Question: at which biaxial strain in the (001) plane does the volume per atom of CoAgAu2 (Pmm2) come to 16.608 Å³, within 0.010 Å³? I answer it with MACE-MPA-0 calculations in MACE 0.3.16. I have no settings other than 0, +0.5, +1 and +1.5 % to work with.

I start at 0 %. It gives 16.538 Å³.
The value so far is too low. Since stretching a crystal usually gives it more volume, I moved to +0.5 %, which gave 16.582 Å³.
A straight line through the last two runs reaches the target at about +0.80 %. The nearest setting available is +1 %, which gives 16.632 Å³.
Neither +0.5 % nor +1 % is within the tolerance, although the target falls between their results. Closest: +1 %, giving 16.632 Å³. Linear interpolation puts 16.608 Å³ at about +0.76 %.

All runs described above are listed below in the order I made them.

| strain (%) | volume per atom (Å³) |
|---|---|
| 0 | 16.538 |
| 0.5 | 16.582 |
| 1 | 16.632 |